The question is which strain along [001] under uniaxial stress brings the volume per atom of LiCl (rock salt) to 16.298 Å³, within 0.010 Å³. Calculations with PBEsol in Quantum ESPRESSO 7.5 answer it. Runs are possible only at -1.6, -0.8, 0, +0.8 and +1.6 %.

At 0 %, the first result is 16.229 Å³.

So far the result is too low. Since stretching a crystal usually gives it more volume, the next setting is +1.6 %. It gave 16.363 Å³.

A straight line through the last two results points to roughly +0.82 %. The next run uses +0.8 %, the nearest setting. It yields 16.296 Å³.

This is close enough to 16.298 Å³. The search is complete.

For reference, each run from the steps above is listed here in sequence.

```
strain (%)  volume per atom (Å³)
0                         16.229
1.6                       16.363
0.8                       16.296
```